This section finds, by PBE+D3(BJ) calculations in VASP, the pressure at which the mean nearest-neighbour distance of TiSnS4 (P-3m1) comes within 0.0009 Å of 2.4801 Å. Calculations are available only at 0, 1, 2 and 3 GPa.

The first run, at 2 GPa, gives 2.4854 Å. The result is too high. The next setting, 3 GPa, was taken on the side indicated by the fact that pressure usually brings the atoms closer together. It gave 2.4800 Å. This meets the target within the tolerance. No further runs were made. The setting for exactly 2.4801 Å, interpolated from the runs, is about 2.98 GPa.